# Finding the pressure that gives BeSe (zinc blende) a chosen lattice parameter a

Problem: find the pressure for which the calculated lattice parameter a of BeSe (zinc blende) lies within 0.0100 Å of 5.0255 Å. Method: LDA, in VASP 6.6.1. Only the following settings are available for runs: 0, 4, 8 and 12 GPa.

The run at 0 GPa comes first and gives 5.0930 Å. The value so far is too high. Since pressure usually shortens the lattice parameters, the next setting should be 8 GPa. The run at 8 GPa gives 4.9564 Å.

The linear estimate from the last two runs is about 4.0 GPa. The nearest setting we can use is 4 GPa, and it yields 5.0191 Å. The value falls within the tolerance, so no further runs are needed. In all, the search took three runs.

Here is the full list of runs from this exercise, kept in the order of calculation.

| pressure (GPa) | a (Å) |
|---|---|
| 0 | 5.0930 |
| 8 | 4.9564 |
| 4 | 5.0191 |